Here the aim is to adjust the share of Zr replaced by Ti until the mean nearest-neighbour distance of ZrHfS4 (P-3m1) comes within 0.01 Å of 2.55 Å. Each run is a calculation with r2SCAN+D3(BJ) in the unnamed code. It should be kept in mind that runs are possible at 0, 25, 50, 75 and 100 % and at no other settings.

A first calculation is made at 75 %. The result is 2.49 Å. This is too low. Since a single run does not tell us in which direction to go, we make a second run at 100 %, which gives 2.48 Å. We moved in the wrong direction, so the next setting is 50 %, on the other side. There we find 2.50 Å. Since the last step brought us closer without reaching the target, we continue in the same direction to 25 %. The result is 2.52 Å. The last step went in the right direction but not far enough, so we go further, to 0 %. This gives 2.55 Å. The result meets the target of 2.55 Å within the tolerance, and no further runs are needed.